At which biaxial strain in the (100) plane does the strain normal to the plane of Na3Li3I2Cl4 (P2/m) come to 1.1 %, within 0.2 %? Calculations with PBEsol in GPAW answer the question. A run is possible at -3, -1.5, +1.5 and +3 %, and at no setting in between or beyond.

We start at +3 % and obtain -2.0 %.

So far the result is too low. Because a crystal that is stretched in a plane usually gets thinner across it, the next run uses +1.5 % and obtains -1.0 %.

A straight line through the last two runs reaches the target at about -1.7 %. The nearest available setting is -1.5 %, which gives 1.1 %.

This value falls within the tolerance of the target, so the search ends here after three runs.

This table collects the runs described so far and keeps their order of execution.

| strain (%) | normal strain (%) |
|---|---|
| 3 | -2.0 |
| 1.5 | -1.0 |
| -1.5 | 1.1 |